## Locating the pressure at which V2Cu3Ir3 (P-4m2) attains a given volume per atom

We seek the pressure at which the volume per atom of V2Cu3Ir3 (P-4m2) equals 12.21 Å³ to within 0.04 Å³. The calculations use PBEsol as implemented in VASP. Runs are limited to 0, 5, 10, 15 and 20 GPa, and no intermediate settings are available.

The initial calculation at 0 GPa yields 12.78 Å³. So far the value is too high. It is known that pressure lowers the volume per atom. The search therefore moves to 10 GPa, which gives 12.32 Å³. This step went the right way without reaching the target. Continuing in the same direction to 15 GPa gives 12.12 Å³. No setting meets the tolerance. The target of 12.21 Å³ lies between the results for the neighbouring settings 10 GPa and 15 GPa, but neither is close enough. The closer of the two is 15 GPa, with 12.12 Å³, and a straight line between the two results reaches the target at about 12.7 GPa.